## Screening crystals of space group P6/mmm for a target volume per atom

I looked for a volume per atom of 19.33 Å³, within 1.00 Å³, among 13 crystals of space group P6/mmm. Each candidate was calculated in turn, using PBE in the unnamed code. The table lists the mean atomic mass of each candidate. These values were known beforehand.

| candidate | mean atomic mass (u) |
|---|---|
| KP5 | 32.3 |
| GaH | 35.4 |
| Li2Si4P | 22.5 |
| CaB6 | 15.0 |
| Ge2Sb2Te | 103.3 |
| Sc2AgAu3 | 131.4 |
| AlSe | 53.0 |
| Sr3Ta2O | 106.8 |
| Zn2BeO3 | 31.3 |
| CaZn7 | 62.2 |
| Sc5SbSe2 | 63.1 |
| BiSbS4 | 76.5 |
| Ti2SiSe2 | 56.4 |

I chose by mean atomic mass. In earlier results for crystals of space group P6/mmm, crystals with a higher mean atomic mass mostly have a larger volume per atom.

Sc2AgAu3 came first, with a result of 21.86 Å³. Too high. Next was Sr3Ta2O, with a lower mean atomic mass of 106.8 u. The result was 46.42 Å³. The result for Sr3Ta2O moved away from the target, against the rule of thumb. So mean atomic mass isn't all that counts. I carried on with the search. Since the value is too high, we choose CaB6, which has a lower mean atomic mass of 15.0 u. The calculation yields 14.44 Å³. A straight line through the last two results puts the target at a mean atomic mass of about 29.0 u. Of those left, Zn2BeO3 comes nearest, at 31.3 u. It gave 15.01 Å³. Too low. Next was AlSe, with a higher mean atomic mass of 53.0 u. The result was 19.45 Å³. That matches 19.33 Å³ within the tolerance. This is the one. It took five runs.